This page records a search among 9 crystals that contain silicon for a minimum direct gap of 1.6 eV, within 0.2 eV. Each candidate is calculated in turn with r2SCAN in the unnamed code.

The formation energy of each candidate, known from earlier calculations, is listed in the table below.

```
candidate           formation energy (eV/atom)
WSiO4 (I4_1md)                         -2.2664
SnSiO4 (C222_1)                        -2.2113
Si7Ge (R3m)                             0.0047
TiSi3O8 (Immm)                         -2.9134
SiO2 (P6_422)                          -3.0112
ScAlSi2O7 (C2)                         -3.2687
La3Si2N3O4 (I-4m2)                     -2.4232
SiCN2 (Pmn2_1)                         -0.0684
Si7Ge (Pm)                              0.0173
```

Previous calculations on crystals that contain silicon mostly show a smaller minimum direct gap for those with a higher formation energy. The search was guided accordingly.

First, SiO2 is tried, giving 6.5 eV. Too high a value is found, so the search moves to a higher formation energy. For Si7Ge (R3m), with 0.0047 eV/atom, 1.6 eV is obtained. This crystal matches the target of 1.6 eV within the tolerance and is taken as the result of the search.